We sought the biaxial strain in the (100) plane at which the minimum direct gap of KNbO3 (Amm2) reaches 2.555 eV, within 0.030 eV, using PBEsol calculations in ABINIT 10.8.3. Runs can be performed at -1, 0, +1 and +2 %, and at no other setting.

A first calculation at 0 % yielded 2.767 eV. The value was too high, but one run cannot show the direction. We therefore ran a second calculation at +2 % and obtained 3.155 eV. The last two runs define a straight line that meets the target at roughly −1.1 %. The nearest setting we could use was −1 %, and it gave 2.564 eV. This lies within the tolerance of the target value. No further runs are needed.

All runs are collected in the following table in chronological order.

| strain (%) | minimum direct gap (eV) |
|---|---|
| 0 | 2.767 |
| 2 | 3.155 |
| −1 | 2.564 |